For ZrHf2TiN4 (Cm), the biaxial strain in the (010) plane giving a mean nearest-neighbour distance of 2.1694 Å, to within 0.0040 Å, was sought through a series of calculations with PET-OMAD-S in UPET. Calculations could be carried out only at -3, -1.5, 0, +1.5 and +3 %.

At 0 %, the starting point, the result was 2.1952 Å.

The result up to this point was too high. Because stretching a crystal usually moves its atoms apart, the setting was changed to -3 %. This gave 2.1358 Å.

A linear estimate from the last two runs gave about -1.3 %, and the calculation was therefore made at -1.5 %, the nearest setting, yielding 2.1695 Å.

With this value inside the tolerance, the search was complete after three runs.